The question is at which thickness of a film with (110) faces the surface energy of GaIr (CsCl type) reaches 1.063 J/m², within 0.020 J/m². Calculations with PBE in CP2K answer it. Runs are available only at 4.3, 6.5, 8.7 and 10.8 Å.

Starting at 8.7 Å, the calculation gives 1.139 J/m². The value exceeds the target. With only one run the direction is unclear. At 6.5 Å, the second run gives 1.245 J/m². The direction was wrong. At 10.8 Å, on the other side, the result is 1.076 J/m². The search finished after three runs. The last result is within the tolerance.